# Screening of crystals that contain indium for band gap

The aim is to find, among 17 crystals that contain indium, one with a band gap of 1.328 eV to within 0.100 eV. Candidates are calculated one after another using HSE06@PBE in GPAW 26.7.0. The calculations start from structures previously relaxed with PBE. Each candidate's mean atomic mass, known beforehand, is given in the following table.

```
candidate    structure  mean atomic mass (u)
In2Te5            I4/m                123.95
InAlN2           P-6m2                 42.45
Ca2YInTe5         P2_1                102.43
Mg2Ga3InO8        R-3m                 35.76
MgIn2O4         spinel                 45.42
ZnIn2GeO6          R-3                 46.36
YAl2InO6           R32                 35.37
Ga5InAs5P           Cm                 72.42
AlIn3N4          P-43m                 53.43
Al4InP5            R3m                 37.76
Al3Ga3In2N8        P-4                 39.49
InB2P3              R3                 38.23
Al5In3O12           P1                 33.57
Al4GaInN6           Pm                 31.38
Al2InN3          P-3m1                 35.13
Al2GaInO6        P-6m2                 33.45
Li4GaIn3Se8        R3m                 67.11
```

Previous results show a trend within crystals that contain indium: a higher mean atomic mass mostly goes with a smaller band gap. The search uses this to choose.

First in line is Al3Ga3In2N8. Its calculated band gap is 2.759 eV. A higher mean atomic mass is needed after this high result, and Ga5InAs5P, at 72.42 u, is calculated next, giving 0.802 eV. Joining the last two results by a straight line gives a mean atomic mass of roughly 63.57 u for the target. With a mean atomic mass of 67.11 u, Li4GaIn3Se8 is the closest of those left, and its result is 0.935 eV. Because the last result is too low, ZnIn2GeO6 is chosen next for its lower mean atomic mass, 46.36 u. It yields 2.713 eV. A straight line through the last two results places the target at a mean atomic mass of about 62.52 u. Of the remaining candidates, AlIn3N4 comes closest (53.43 u), and it gives 1.325 eV. Since its value falls within the tolerance, this crystal is the one sought.